I searched for the share of Al replaced by Sc that gives AlN (zinc blende) a longitudinal speed of sound of 7.8 km/s, accepting a deviation of 0.1 km/s. All runs used PBEsol with the unnamed code. The available settings are limited to 0, 25, 50, 75 and 100 %, so the answer has to be taken from among these.

At 50 %, the calculation gives 8.5 km/s. That is too high, and a single run does not show which way to go, so the next run was at 0 %. It gave 10.5 km/s. Drawing a straight line through the two most recent points puts the target near 68 %, so the next run is at 75 %, the closest setting available, and it yields 8.1 km/s. The last step went the right way but not far enough, so the next run was at 100 %, further on. It gave 7.8 km/s. The result is within the tolerance, which ends the search after four runs.